# Exercise: choosing from single layers that contain selenium by band gap

We searched among 10 single layers that contain selenium for one with a band gap of 1.44 eV, within 0.04 eV, calculating the band gap of one candidate at a time with TPSS in VASP 6.6.1. Earlier calculations had given the mean nearest-neighbour distance for every candidate. These values are collected in the following table.

```
candidate    mean nearest-neighbour distance (Å)
Sn3TeSeS4                                   2.63
GaInSe2                                     2.58
Sb2Se3                                      2.85
MoTeSe                                      2.61
BiSb3Te4SeS                                 2.95
WMoSeS3                                     2.43
WTeSe                                       2.61
WSeS                                        2.46
Sn3Se2S4                                    2.61
MoSeS                                       2.46
```

Earlier data on single layers that contain selenium showed a larger mean nearest-neighbour distance mostly paired with a smaller band gap. The next candidate was chosen with this in mind. The search started with MoSeS. Its band gap was 1.64 eV. The last value exceeded the target, so GaInSe2, with its larger mean nearest-neighbour distance of 2.58 Å, was calculated next, giving 1.62 eV. Being too high, the result led to the choice of Sn3TeSeS4, a crystal with a larger mean nearest-neighbour distance of 2.63 Å, which yielded 1.08 eV. The value lay below the target, so the search moved to a smaller mean nearest-neighbour distance. For WTeSe, with 2.61 Å, the calculation gave 1.45 eV. With the value inside the tolerance around the target of 1.44 eV, this crystal was the answer, found after four runs.